# Setting the mean nearest-neighbour distance of La2Pt3Ru3B4 (P6/mmm) by adjusting the biaxial strain in the (10-10) plane

Target: a mean nearest-neighbour distance of 2.26 Å for La2Pt3Ru3B4 (P6/mmm), within 0.01 Å. The biaxial strain in the (10-10) plane is varied in PBEsol runs with Quantum ESPRESSO 7.5. Calculations can be done at -3, -2, -1 and 0 % and at no other settings.

A first run at 0 % yields 2.30 Å. Because stretching a crystal usually moves its atoms apart, a value that is too high points to −2 % as the next setting. It gives 2.28 Å. The last step went the right way but not far enough, so the next run goes further, to −3 %: 2.26 Å. With this result inside the tolerance, the search is complete.